We determine the thickness of a hydrogen-capped film with (110) faces at which SiGe (zinc blende) has an ionisation energy of 4.66 eV. The tolerance is 0.03 eV. Calculations use r2SCAN as implemented in GPAW 26.7.0. Before computing these properties, we relaxed each structure with PBE. Calculations are available only at 4, 6, 7.9 and 9.9 Å.

The first run, at 4 Å, gives 5.19 eV. A value that is too high results from the first, extreme setting. Only the settings on one side stay in play. 7.9 Å follows and gives 4.74 eV. The direction is correct and the distance is not yet sufficient. A run at 9.9 Å returns 4.67 eV. This agrees with the target within the tolerance, and the search ends.